Target for this search: a band gap of 0.5 eV, within 0.1 eV, among 11 crystals that contain nitrogen. Candidates are calculated in turn with LDA in CP2K.

Earlier calculations already provide volume per atom for all candidates, summarised in this table.

```
candidate,volume per atom (Å³)
Zn3Al2Si3N8 (Pm),10.1
Al3InN4 (Pmm2),11.3
Y2C3N6 (C2/m),12.0
Ga3In2As4N (R3m),21.7
ScAlGaN3 (Imm2),9.5
AlIn3PN3 (P3m1),16.0
B2PN (Cm),9.4
MgZn3C4N8 (R-3m),10.3
Ga3Sb2N5 (R3m),13.4
P3N5 (Imm2),9.1
InAlN2 (Pmn2_1),12.5
```

For crystals that contain nitrogen, earlier results indicate that band gap mostly falls where volume per atom is larger. The search uses this to pick candidates. The first candidate is Ga3Sb2N5, with a band gap of 0.0 eV. The value lies below the target. A candidate with a smaller volume per atom is needed. Y2C3N6, at 12.0 Å³, gives 2.3 eV. Joining the last two results by a straight line gives a volume per atom of about 13.1 Å³. InAlN2, with 12.5 Å³, is nearest among those left and yields 1.2 eV. With three runs completed, the search comes to an end without finding the wanted crystal. Both the results and the rule behind the search point to a volume per atom between 12.5 Å³ and 13.4 Å³. Among the candidates not yet computed, none has a value in that interval. The best result remains Ga3Sb2N5's, with 0.0 eV.